The question for GeSn3O4 (Cm) is at which strain along [001] under uniaxial stress its band gap reaches 0.499 eV, within 0.004 eV. We answer it with rev-vdW-DF2 calculations in Quantum ESPRESSO. The settings available for runs are -1, 0, +1 and +2 %, and only those.

We start at 0 % and get 0.536 eV. Since the result is too high and a single run gives no direction, we add a run at +2 %, which gives 0.582 eV. From the last two runs, a linear estimate lands at about -1.6 %. The closest setting we can use is -1 %. Result: 0.497 eV. Good enough: it is inside the tolerance band around 0.499 eV, so no further runs are needed.